Search for a given mean nearest-neighbour distance among crystals that contain sulfur

The aim is to identify, among 14 crystals that contain sulfur, a crystal whose mean nearest-neighbour distance is 2.330 Å within 0.020 Å. Calculations with PBEsol+D3(BJ) in the unnamed code are performed on one candidate at a time.

The mean atomic mass of each candidate is already known and is listed in the following table.

| candidate | structure | mean atomic mass (u) |
|---|---|---|
| AlGaAg2S4 | I-4 | 55 |
| AgGaS2 | I-42d | 60 |
| HgS | zinc blende | 116 |
| SO2 | Aea2 | 21 |
| WMoS4 | P-6m2 | 68 |
| Hg2TeS | P-4m2 | 140 |
| AlAgS2 | I-42d | 50 |
| AlAuS2 | P6_3/mmc | 72 |
| W2SeS3 | C2/m | 90 |
| Sb2Te2S | R3m | 106 |
| Hg4Te3S | P-43m | 152 |
| In2CS | P3m1 | 68 |
| WS2 | R3m | 83 |
| Hg4TeS3 | P-43m | 128 |

The choice of candidates rests on earlier findings for crystals that contain sulfur, according to which their mean atomic masses and mean nearest-neighbour distances mostly increase together.

The first candidate is Sb2Te2S, and its mean nearest-neighbour distance comes out at 2.868 Å. As the result is too high, AlAgS2 is chosen next, its mean atomic mass of 50 u being lower. It produces 2.304 Å. A linear estimate from the last two results puts the target near a mean atomic mass of 53 u. Of the candidates still available, AlGaAg2S4, at 55 u, is closest, and its calculation yields 2.307 Å. As the result is too low, AgGaS2 is chosen next, its mean atomic mass of 60 u being higher. It produces 2.320 Å. The value lies within the tolerance of the target, and the crystal sought has been identified after four runs.